The task is to find the biaxial strain in the (11-20) plane at which SiGe4Sn3 (P3m1) has a volume per atom of 27.11 Å³, within 0.02 Å³. Calculations with GFN1-xTB in tblite provide the answer. For this task, you pick your runs from -1.5, -1, -0.5 and 0 % and from nothing else.

At 0 %, the first calculation yields 27.26 Å³.
The current value is too high. From physics we know that stretching a crystal usually gives it more volume, so -1 % is the sensible next choice. It yields 27.07 Å³.
The runs at -1 % and 0 % enclose the target. The next run, at -0.5 % in between, yields 27.18 Å³.
The target of 27.11 Å³ lies between the results for -1 % and -0.5 %, which are neighbours among the available settings. Neither result falls within the tolerance, so the search ends without a match. The closest is -1 % with 27.07 Å³, and linear interpolation puts the target at about -0.82 %.